### Finding the pressure that gives Al2GaSb3 (P3m1) a chosen change in volume per atom

Our target is a change in volume per atom of -1.65 % for Al2GaSb3 (P3m1), with a tolerance of 0.20 %. The setting we vary is the pressure, and each run uses PBEsol in VASP 6.6.1. Runs are limited to 1, 2, 3 and 4 GPa, and no other setting can be chosen.

The search begins with a run at 4 GPa, which gives -6.27 %. Since the first run already sat at one end of the range and fell short, the search can only continue in one direction. The next run uses 3 GPa and returns -4.89 %. Drawing a straight line through the last two results, we expect the target near 0.7 GPa. We run the closest available setting, 1 GPa, and get -1.78 %. That is close enough to -1.65 % to fall within the tolerance, and the search stops after three runs.